The strain along [11-20] under uniaxial stress at which Si (P6_3/mmc) reaches a target minimum direct gap

The aim of this experiment is to find the strain along [11-20] under uniaxial stress at which Si (P6_3/mmc) has a minimum direct gap of 1.12 eV, with a tolerance of 0.01 eV. The runs use SCC-DFTB in DFTB+. We can perform runs at 0, +0.5, +1 and +1.5 %, but at no other settings.

The first run, at 0 %, gives 1.26 eV.

The value obtained at the extreme setting used first is too high. This leaves only the settings on one side to be examined, beginning with +0.5 %, for which the calculation gives 1.22 eV.

A linear estimate from the last two points puts the target near +1.75 %, so the run is made at +1.5 %, the closest setting available, and gives 1.13 eV.

The deviation from the target is now within the tolerance. The search therefore ends after three runs.